The target is a lattice parameter b of 2.9756 Å for TiNbMo2N4 (Cm), with a tolerance of 0.0007 Å. We vary the pressure and compute each setting with PBE in SIESTA. Runs are possible only at 0, 1.5, 3 and 4.5 GPa, and the search therefore stays within this set.

At 4.5 GPa, the first calculation yields 2.9662 Å.

So far the value is too low. We know that pressure usually shortens the lattice parameters. The next run therefore uses 3 GPa and returns 2.9710 Å.

A linear estimate from the last two runs places the target near 1.6 GPa. We run at 1.5 GPa, the closest setting available, and obtain 2.9754 Å.

At 1.5 GPa the value is 2.9754 Å, close enough to 2.9756 Å. The search takes three runs.